**Which pressure gives SiO2 (P3_121) the lattice parameter a we want?**

At which pressure does the lattice parameter a of SiO2 (P3_121) reach 4.59 Å, to within 0.03 Å? Calculations with PBEsol in VASP can answer that. The search is confined to 0, 5, 10 and 20 GPa, as these are the only settings at which runs can be made.

Starting at 0 GPa, the calculation gives 4.96 Å. It is well established that pressure usually shortens the lattice parameters. Given that the current value is too high, 5 GPa is the natural next choice, and it yields 4.75 Å. A linear estimate puts the target at about 8.8 GPa. With 10 GPa as the closest available setting, the calculation returns 4.60 Å. That is within the tolerance, so the search ends after three runs.